**ZrHfN2 (P4/mmm): finding the biaxial strain in the (001) plane that gives a chosen mean nearest-neighbour distance**

For ZrHfN2 (P4/mmm), the mean nearest-neighbour distance depends on the biaxial strain in the (001) plane. Runs with MACE-MPA-0 in MACE are used to find where it equals 2.2540 Å, within 0.0020 Å. The available runs are limited to 0, +0.8, +1.6 and +2.4 %.

A first calculation at 0 % gives 2.2829 Å. With the first run at the edge of the range and its value too high, one side of the range is closed. The next run is at +1.6 %. Its value is 2.2623 Å. A straight line through the last two runs reaches the target at about +2.24 %. The nearest available setting is +2.4 %, and it gives 2.2529 Å. The result of 2.2529 Å at +2.4 % meets the target. In total, three runs were needed.